## Searching indium-doped crystals for a given substitution energy

The candidates are 8 indium-doped crystals. The goal is a substitution energy of 0.73 eV, within 0.02 eV. Each candidate is calculated separately with PBE+D3(BJ) in CP2K. Earlier calculations provide the starting data. The table lists the distance to the site's neighbours for each candidate.

```
candidate  crystal structure                      defect  mean distance to neighbours (Å)
Ga3SbAs2               I-4m2  In-doped, cell of 30 atoms                            2.645
Ga3Sb2As                Imm2  In-doped, cell of 30 atoms                            2.737
SiGeSn                  P3m1  In-doped, cell of 24 atoms                            2.708
Cd4TeSe2S               P3m1  In-doped, cell of 32 atoms                            2.662
Ge5Sn3                  P3m1  In-doped, cell of 32 atoms                            2.623
Ge                   diamond  In-doped, cell of 32 atoms                            2.589
GaAlAs2                P-4m2  In-doped, cell of 32 atoms                            2.617
Cd3Se2S                P-3m1  In-doped, cell of 24 atoms                            2.820
```

The choice of candidates is guided by earlier results for indium-doped crystals. In these, the substitution energy is mostly lower when the distance to the site's neighbours is larger. The search starts with In-doped SiGeSn. The result is 0.66 eV. The target is higher than this result. The next choice is In-doped Cd4TeSe2S, whose distance to the site's neighbours is smaller, at 2.662 Å. It gives 0.73 eV. This crystal is the one that was looked for. The search ends here.